In this section, the pressure was sought at which the lattice parameter c of ZrTiO4 (R-3m) reached 16.772 Å to within 0.007 Å. The runs were made with PBEsol in Quantum ESPRESSO. No settings other than 0, 1.5, 3 and 6 GPa could be used for the runs.

The search began at 0 GPa, where the value came out at 16.793 Å.

The current result was too high. As pressure usually shortens the lattice parameters, the setting was moved to 1.5 GPa, where the value came out at 16.760 Å. No setting met the tolerance. The target of 16.772 Å fell between the results for the adjacent settings 0 GPa and 1.5 GPa, of which 1.5 GPa came closer with 16.760 Å. Linear interpolation placed the target at about 1.0 GPa.